**Which of the crystals of space group P-43m has the desired formation energy**

Which of 9 crystals of space group P-43m has a formation energy of -0.2814 eV/atom, within 0.0200 eV/atom? To answer this, MS-PBEl calculations are run in VASP on one candidate after another. For each candidate, the volume per atom is already known from earlier calculations. These values are listed below.

```json
[
  {"candidate": "MgCd7Si4", "volume per atom (Å³)": 21.93},
  {"candidate": "Mg7CdSi4", "volume per atom (Å³)": 21.54},
  {"candidate": "Ga4SbP3", "volume per atom (Å³)": 22.62},
  {"candidate": "Ga4Sb3P", "volume per atom (Å³)": 26.63},
  {"candidate": "In7CuAu4", "volume per atom (Å³)": 22.46},
  {"candidate": "Mg3Cd5Si4", "volume per atom (Å³)": 21.67},
  {"candidate": "In7Au4Sn", "volume per atom (Å³)": 23.58},
  {"candidate": "In7Au4Sb", "volume per atom (Å³)": 23.87},
  {"candidate": "In7Au4Pd", "volume per atom (Å³)": 22.67}
]
```

For crystals of space group P-43m, it is known from earlier results that the volume per atom and the formation energy mostly move in opposite directions: those with a larger volume per atom tend to have a lower formation energy. This served as a guide in choosing. The first candidate is Mg3Cd5Si4, and its formation energy comes out as 0.1024 eV/atom. The value exceeds the target, and the search therefore moves to a larger volume per atom. For In7Au4Sb, with a volume per atom of 23.87 Å³, the result is -0.2846 eV/atom. The result agrees with the target of -0.2814 eV/atom within the tolerance, and the search among the crystals ends here.